### Searching crystals that contain copper for a given formation energy

The question is which of 14 crystals that contain copper reaches a formation energy of -1.13 eV/atom, give or take 0.08 eV/atom. Each candidate gets its own LDA calculation in CP2K 2026.2. Earlier calculations give us the mean nearest-neighbour distance for each candidate, listed here:

```
candidate           structure  mean nearest-neighbour distance (Å)
AlGaCu2O4                P2/m                                 1.86
CuCl2                fluorite                                 2.59
ScGaCu2O4                C2/m                                 1.87
NiCu4AgSn2                 Pm                                 2.57
CuBiS2                    R3m                                 2.36
GaCdCu                   Pmmm                                 2.54
Al2CuGeS5                P3m1                                 2.38
ZnCu                     R-3m                                 2.55
NiCu2Ag3Sn2              Pmm2                                 2.68
Cu2IBr3                 P-6m2                                 2.47
GaCuO2                   P4mm                                 1.96
LaCuO3       cubic perovskite                                 2.06
Cu2HgSiTe4               Ama2                                 2.57
CuPbBi2                P4/mmm                                 3.04
```

In crystals that contain copper, the trend from earlier results is that the formation energy is mostly higher where the mean nearest-neighbour distance is larger. We'll let that guide the choice.

We begin with LaCuO3 and get a formation energy of -2.28 eV/atom. This is too low. A crystal with a larger mean nearest-neighbour distance is next. This is GaCdCu, with a mean nearest-neighbour distance of 2.54 Å. It gives 0.02 eV/atom. Fitting a straight line through the last two results, we'd want a mean nearest-neighbour distance of roughly 2.30 Å. CuBiS2 comes closest among the rest at 2.36 Å. It gives -0.18 eV/atom. So here's where we ended up after three runs. Going by the results and the rule we searched with, the crystal we want should have a mean nearest-neighbour distance between 2.06 Å and 2.36 Å. None of the candidates we haven't tried falls in that window, though. The closest we got was CuBiS2, at -0.18 eV/atom.